Our goal is a formation energy of -1.344 eV/atom, within 0.100 eV/atom, among 12 crystals that contain tantalum. We run PBEsol in SIESTA on one candidate at a time. Each candidate comes with a known mean atomic mass, listed below.

```
candidate         structure  mean atomic mass (u)
Ba2TaRuO6             Fm-3m                  65.3
TaNb2CN2               C2/m                  67.8
NaTaO3     cubic perovskite                  50.4
TaW3Si3Ge              Pmm2                 111.2
TiTaAl9W               Fmm2                  54.6
TaNbW2                 P4mm                 160.4
TaNb5N6                Pmm2                  60.8
Li2TaSbO6                R3                  41.3
Ca2TaBiO6            P4/mmm                  56.6
Mg4Ta2O9               P3c1                  40.2
TaNbSe5                  Pm                  95.5
Ta2MoN3               P-6m2                  83.3
```

For crystals that contain tantalum, earlier results suggest that the mean atomic mass and the formation energy rise together: a higher mean atomic mass mostly means a higher formation energy. The choice of candidate follows this rule. We start with NaTaO3, which gives -2.800 eV/atom. That is too low, so we move to a crystal with a higher mean atomic mass: TaNbSe5, at 95.5 u. It gives -0.376 eV/atom. A linear estimate from the last two results points to a mean atomic mass of roughly 77.5 u. The closest candidate left is Ta2MoN3, at 83.3 u, which gives -1.290 eV/atom. With this result, the crystal we were after has been found.